A hunt through crystals of space group R-3m for a given volume per atom

Which of 11 crystals of space group R-3m has a volume per atom of 20.018 Å³, within 0.800 Å³? We calculate the volume per atom of one candidate at a time with r2SCAN in the unnamed plane-wave code.

The search can draw on the mean atomic mass, known for all candidates and listed below.

```
candidate,mean atomic mass (u)
MgPd4O8,44
AlAg,67
AgSnBi,145
MoB2,39
Sb,122
MgIn3,92
Ag2Au,138
NaCrS2,35
NaMoO2,38
Fe4C3O,34
RuMo,99
```

For crystals of space group R-3m, earlier results link the two properties: where the mean atomic mass is higher, the volume per atom is mostly larger too. That pattern steers the search.

The search starts with MgPd4O8. Its volume per atom is 12.413 Å³. Since the value lies below the target, we choose MgIn3 for its higher mean atomic mass, 92 u. Its result is 24.309 Å³. Drawing a straight line through the latest two points, we expect the target at a mean atomic mass of about 75 u. AlAg, with 67 u, is the nearest choice and returns 16.424 Å³. Here the trail runs out. To reach 20.018 Å³, the crystal should have a mean atomic mass between 67 u and 92 u, judging by the results so far and the rule that steers the search. None of the remaining candidates lies in that range. The nearest result comes from AlAg, which reaches 16.424 Å³.